**Finding a crystal with a set band gap among films with (001) faces that contain oxygen**

Which of 10 films with (001) faces that contain oxygen has a band gap of 2.58 eV, within 0.07 eV? To answer this, the band gap was calculated one candidate at a time using LDA in CP2K.

The table below gives the mean nearest-neighbour distance for each candidate, taken from earlier calculations.

| candidate | crystal structure | film | mean nearest-neighbour distance (Å) |
|---|---|---|---|
| KClO4(001) | – | 7 Å, O at the surface | 1.67 |
| GeO2(001) | rutile | 5.8 Å | 1.77 |
| Ti2SeO3(001) | – | 9 Å, Se at the surface | 1.90 |
| SnO2(001) | Pbcn | 7.9 Å | 1.99 |
| NaSbO2(001) | C2/c | 8.7 Å | 2.05 |
| SiGeO4(001) | P2_1/c | 9.3 Å | 1.72 |
| Zr3Si3S4O8(001) | – | 8 Å, S at the surface | 1.83 |
| CdO(001) | rock salt | 21.2 Å | 2.33 |
| TiO2(001) | Pbcn | 9.8 Å | 1.82 |
| Ti2SO3(001) | – | 9 Å, S at the surface | 1.89 |

Previous results for films with (001) faces that contain oxygen reveal a tendency for a larger mean nearest-neighbour distance to accompany a smaller band gap, and the candidates were chosen with this in mind.

The search begins with TiO2(001), for which the calculation gives 2.50 eV.

The value is below the target, so the search moves to a candidate with a smaller mean nearest-neighbour distance. This is GeO2(001), whose mean nearest-neighbour distance is 1.77 Å, and it gives 2.47 eV.

Contrary to the rule of thumb, the result for GeO2(001) went away from the target, showing that the mean nearest-neighbour distance is not all that counts, and so the search carries on. Since the result is too low, I chose a crystal with a smaller mean nearest-neighbour distance next, namely SiGeO4(001) (1.72 Å), and it gives 2.56 eV.

Since this result lies within the tolerance, this crystal is the one being looked for, and the search was complete after three runs.